The task is to find a minimum direct gap of 2.8 eV, within 0.2 eV, among 12 crystals that contain oxygen. Candidates are calculated one at a time using PBE0 in PySCF. The crystal structures had been relaxed with PBE before these calculations.

The known mean atomic mass of all candidates is listed in the following table.

\begin{tabular}{lr}
\hline
candidate & mean atomic mass (u) \\
\hline
BaZrO3 (cubic perovskite) & 55 \\
BaTiO3 (cubic perovskite) & 47 \\
CuBiO2 (P3m1) & 76 \\
GeCO4 (F-43m) & 25 \\
HfGeO4 (Cmmm) & 53 \\
TiGeO4 (F-43m) & 31 \\
PbTiO3 (cubic perovskite) & 61 \\
TiGeO4 (Cmmm) & 31 \\
BaTiO3 (P4mm) & 47 \\
GeSnO4 (Cmmm) & 43 \\
ScGaCu2O4 (P-3m1) & 38 \\
Li2O (antifluorite) & 10 \\
\hline
\end{tabular}

Among crystals that contain oxygen, a higher mean atomic mass has mostly gone with a smaller minimum direct gap in earlier results, and the search uses this as a guide. Starting with GeCO4, we obtain 5.7 eV. This is too high, so the next candidate has a higher mean atomic mass: BaZrO3, with 55 u. It gives 5.6 eV. To bring the value down, the next candidate has a higher mean atomic mass. This is CuBiO2 at 76 u, giving 2.9 eV. This crystal falls within the tolerance and is therefore the match. The search took three runs.